# Finding the strain along [0001] under uniaxial stress that gives CrSi2 (P6_422) the wanted maximum zone-centre phonon frequency without LO shift

Goal: find the strain along [0001] under uniaxial stress that brings the maximum zone-centre phonon frequency without LO shift of CrSi2 (P6_422) to 499.7 cm⁻¹ within 2.0 cm⁻¹, using PBEsol calculations in VASP. For this check, calculations are possible at -2.4, -1.2, 0, +1.2 and +2.4 % only, and I cannot add intermediate settings.

My first setting was 0 %, which gives 483.4 cm⁻¹.

The result lies below the target. To see which way the value moves, I made a second run at +1.2 %. It comes out at 475.1 cm⁻¹.

A straight line through the last two runs reaches the target at about -2.4 %. The nearest available setting is -2.4 %, which gives 504.1 cm⁻¹.

Since the target falls between the values at -2.4 % and 0 %, I chose -1.2 %, which lies between them, and got 493.2 cm⁻¹.

Conclusion: no available setting gives 499.7 cm⁻¹ within tolerance. The results for -2.4 % and -1.2 %, which sit next to each other, fall on either side of it. -2.4 % comes closest with 504.1 cm⁻¹. Interpolating linearly between the two, I expect the target at about -1.9 %.

I list the runs here in the sequence in which I carried them out.

| strain (%) | max. phonon at Γ, no LO shift (cm⁻¹) |
|---|---|
| 0 | 483.4 |
| 1.2 | 475.1 |
| -2.4 | 504.1 |
| -1.2 | 493.2 |